### Finding a target formation energy within crystals of space group Pm-3

Here I try to find, out of 14 crystals of space group Pm-3, one whose formation energy is −0.0625 eV/atom within 0.0100 eV/atom. Each candidate is calculated separately with PBE in VASP. For each candidate, the volume per atom is available from earlier calculations:

```
candidate  volume per atom (Å³)
Hf6GaPb                    21.4
AlPtW6                     15.8
Nb6GaPb                    18.4
Ta6AlSi                    17.2
Mn6AlSi                    11.2
V6PdSi                     13.5
W7Mo                       16.4
Nb6GaSn                    18.1
V6FeAu                     13.5
GaMo6Sb                    16.0
Cr6AlSi                    11.8
MgZnPt6O8                  12.1
Lu6CdAu                    25.9
Ta6SnSb                    18.7
```

For crystals of space group Pm-3, a larger volume per atom has mostly gone with a higher formation energy in earlier results, and this guided my choice. My first calculation is for V6FeAu and gives −0.1056 eV/atom. The last result falls short, so I turn to AlPtW6, whose volume per atom of 15.8 Å³ is larger. This gives −0.0544 eV/atom. This is the crystal I was looking for.